### Tuning the mean nearest-neighbour distance of BiSI (Pnma) through the strain along [010] under uniaxial stress

Calculations with PBE+D3(BJ) in the unnamed plane-wave code are used to find the strain along [010] under uniaxial stress at which BiSI (Pnma) has a mean nearest-neighbour distance of 2.8190 Å, to within 0.0005 Å. At settings other than -1.5, 0, +1.5 and +3 %, no runs could be done.

Starting at 0 % gives a value of 2.8223 Å.

The value is too high. Since a single run does not show the direction, a second run follows at -1.5 %, giving 2.8261 Å.

The last two runs give a linear estimate of about +1.3 %. The nearest setting to this is +1.5 %, where the result is 2.8193 Å.

This meets the target within the tolerance, which ended the search.